The task is to find the pressure that gives CsCl (CsCl type) a mean nearest-neighbour distance of 3.34 Å. The result may differ from the target by 0.01 Å. Each run uses PBEsol in Quantum ESPRESSO 7.5. We can run calculations at the following settings only: 0, 1.5, 3, 4.5 and 6 GPa.

The first setting tried is 0 GPa. The calculation gives 3.52 Å.
At this point the value is too high. The relevant fact is that pressure usually brings the atoms closer together. This points to 1.5 GPa as the next setting. The run gives 3.44 Å.
Drawing a straight line through the last two results gives about 3.4 GPa for the target. The nearest setting available is 3 GPa. It yields 3.38 Å.
The last two runs define a straight line. That line meets the target at about 4.0 GPa. The next run is at the nearest available setting, 4.5 GPa, and gives 3.34 Å.
The result falls inside the tolerance. The search is complete.